The question for Ta (P4_2/mnm) is at which biaxial strain in the (001) plane its mean nearest-neighbour distance reaches 2.7446 Å, within 0.0009 Å. We are answering it with PBE calculations in VASP 6.6.1. We can carry out the calculations at -1, -0.5, 0, +0.5 and +1 %, and at no other settings.

First up is the run at 0 %, which gives 2.7352 Å. Our current value is too low, and stretching a crystal usually moves its atoms apart. That tells us which side to search, so the next setting was +0.5 %, giving 2.7396 Å. From the last two points, a straight line hits the target at roughly +1.07 %. The closest setting on offer is +1 %, with a result of 2.7442 Å. That is within the tolerance, so the search ends here after three runs.